## Locating the pressure at which TaSiSnC (Pmm2) reaches a target Fermi velocity

For TaSiSnC (Pmm2), we vary the pressure until the Fermi velocity matches 3.901 ×10⁵ m/s within 0.030 ×10⁵ m/s. All runs use PBEsol in VASP. The available settings are limited to 0, 2.5, 5, 7.5 and 10 GPa.

The search begins at 0 GPa, which gives 3.747 ×10⁵ m/s.

Since the first run starts from the edge of the range and gives too low a value, the search can only move one way. The run with 2.5 GPa follows and gives 3.900 ×10⁵ m/s. This satisfies the tolerance, and the search concludes.